**Which pressure gives TiMoCN (R3m) the wanted lattice parameter c**

Here is how I found the pressure at which TiMoCN (R3m) has a lattice parameter c of 14.76 Å, to within 0.01 Å. All runs were done with LDA in VASP. The settings open to us are 0, 3, 6 and 9 GPa, and no other values can be run.

The first setting was 0 GPa, with a result of 14.85 Å. The value so far was too high, and since pressure usually shortens the lattice parameters, the next setting had to lie on the side that corrects this. I chose 3 GPa, which gave 14.81 Å. From a linear estimate based on the last two runs, the target should lie near 6.8 GPa, so I went to the nearest available setting, 6 GPa, and got 14.76 Å. Since this lies within the tolerance, the search was complete after three runs.